## Reaching a target distance to the site's neighbours in WTeS (sheet) by varying the share of Te replaced by Sb

To find the share of Te replaced by Sb at which WTeS (sheet) has a distance to the site's neighbours of 2.8013 Å, within 0.0030 Å, a series of PBE calculations was run in VASP. Only the settings 0, 8.33, 14.29 and 25 % were available for the runs.

The first run, at 14.29 %, gives 2.7907 Å.

This is too low, and a single run does not show which direction to go, so a second run is made at 25 %. It gives 2.7992 Å. That value is close enough to the target of 2.8013 Å, and no further runs are needed.